At which pressure does the lattice parameter a of Al3Cu3Ir2 (P-6m2) come to 4.196 Å, within 0.003 Å? I tried to answer this with PBE calculations in VASP. Only the following settings could be computed: 0, 2, 4, 6 and 8 GPa.

I began with 0 GPa, which gives 4.219 Å. So far the value was too high. It is well established that pressure usually shortens the lattice parameters, so the next setting to try was 4 GPa, and it gave 4.186 Å. Fitting a straight line to the last two runs points to about 2.8 GPa. The nearest setting, 2 GPa, gives 4.202 Å. The search finishes without a match. The target of 4.196 Å falls between the results for the neighbouring settings 2 GPa and 4 GPa, yet both miss it by more than the tolerance. I would pick 2 GPa, at 4.202 Å, as the closest, and a straight line between the two results crosses the target at roughly 2.8 GPa.